Our goal here: a density of 7.28 g/cm³ for LaZn2 (Imma), within 0.04 g/cm³, by choosing the right pressure. All runs are done with SevenNet-l3i5 in SevenNet. Calculations are limited to this set: 0, 2, 4 and 6 GPa.

At 0 GPa, our first calculation gives 6.56 g/cm³. A value that is too low has to be corrected, and because pressure raises the density, the correction means going to 4 GPa. That run gives 7.07 g/cm³. Fitting a straight line to the last two points gives about 5.6 GPa. The closest setting we can use is 6 GPa, with a result of 7.27 g/cm³. That falls within the tolerance, so the search is finished.

For reference, here are all of the runs in the order they were carried out.

```
pressure (GPa)	density (g/cm³)
0	6.56
4	7.07
6	7.27
```